The task is to find, among 14 crystals of space group P3m1, one whose band gap is 1.856 eV, within 0.070 eV. I calculate candidates one by one with PBEsol+SOC in VASP. The geometries are those relaxed with PBEsol, a separate step with another method.

For each candidate, the mean atomic mass is already known. The table gives it.

\begin{tabular}{lr}
\hline
candidate & mean atomic mass (u) \\
\hline
GeSnPbC & 102.64 \\
Si3GeC4 & 25.62 \\
GdInO3 & 64.01 \\
MnHgSeS & 91.64 \\
BaAlGeH & 59.49 \\
Al2GaNi2 & 48.21 \\
Mg3HgSeS3 & 56.08 \\
YAlN2 & 35.98 \\
SnGeSiC & 57.86 \\
HfGeSnC & 95.46 \\
Si3SnC4 & 31.38 \\
HgPbSeS & 129.71 \\
Si2Ge3Sn3 & 78.77 \\
MgGeN2 & 31.24 \\
\hline
\end{tabular}

I let earlier results for crystals of space group P3m1 guide the choice. In those, the band gap is mostly smaller where the mean atomic mass is higher.

I start with MgGeN2, which gives 0.197 eV. Too low, so I move to a lower mean atomic mass. Si3GeC4 has 25.62 u and comes out at 1.833 eV. So the answer is Si3GeC4, with 1.833 eV.